Search among crystals of space group C2/m for a target transverse speed of sound

Among 15 crystals of space group C2/m, the search looks for a transverse speed of sound of 0.999 km/s, allowing 0.100 km/s. Each candidate is calculated separately with MACE-MPA-0 in MACE.

From earlier calculations, the volume per atom is known for each candidate. The values are:

```
candidate  volume per atom (Å³)
Y2Sc5N7                    12.5
LaNbPb2O6                  15.9
In3Ag5O4                   19.8
Mg3ZnSe4                   20.5
PdPt3Si8                   16.3
CoTc                       12.5
YScIn2N4                   13.1
ScMnAu4                    18.1
CoNiMo6B6                  10.3
W3Mo4                      15.8
La2AlNiO6                  11.6
Mg4Zn3O7                    9.9
Y3Sc2AlN6                  12.8
Ba2RuPbO6                  15.3
Hf2Ti2VN5                  10.4
```

Among crystals of space group C2/m, a larger volume per atom has mostly gone with a lower transverse speed of sound in earlier results. The search uses this as a guide. Run 1: LaNbPb2O6, with a transverse speed of sound of 2.217 km/s. This is too high, so the next candidate has a larger volume per atom: In3Ag5O4, with 19.8 Å³. It gives 0.998 km/s. With this result inside the tolerance, the crystal is identified and the search is complete after two runs.